This memo describes a search among 11 crystals of two elements for one with a density of states near the Fermi level of 0.245 states/eV per atom, within 0.020 states/eV per atom. Candidates are calculated one by one with PBE+D3 in CP2K. The following table summarises the volume per atom of the candidates, taken from earlier calculations.

```
candidate    structure  volume per atom (Å³)
BiTe       zinc blende                46.386
CaHg         CsCl type                26.275
SrIn3         P6_3/mmc                28.715
Bi3Se4            R-3m                29.253
BaLi2           P6/mmm                37.793
InSe       zinc blende                34.934
Au2Bi         P6_3/mmc                21.922
LuSe         rock salt                21.975
RbC8            P6/mmm                13.700
CsO2            I4/mmm                25.037
SrCd         CsCl type                33.190
```

The selection relies on a trend seen in earlier results for crystals of two elements: those with a larger volume per atom mostly have a higher density of states near the Fermi level.

A first calculation, for SrCd, gives 0.707 states/eV per atom.

Since the result exceeds the target, the next candidate should have a smaller volume per atom. This is CaHg (26.275 Å³), which gives 0.565 states/eV per atom.

With the result too high, a candidate with a smaller volume per atom is selected, namely LuSe at 21.975 Å³. It yields 0.470 states/eV per atom.

To lower the result, the next crystal has a smaller volume per atom: Au2Bi, at 21.922 Å³. Its calculation gives 0.362 states/eV per atom.

The result lies above the target, so RbC8 is taken next because of its smaller volume per atom of 13.700 Å³. It gives 0.237 states/eV per atom.

This crystal meets the target of 0.245 states/eV per atom within the tolerance and is the one sought.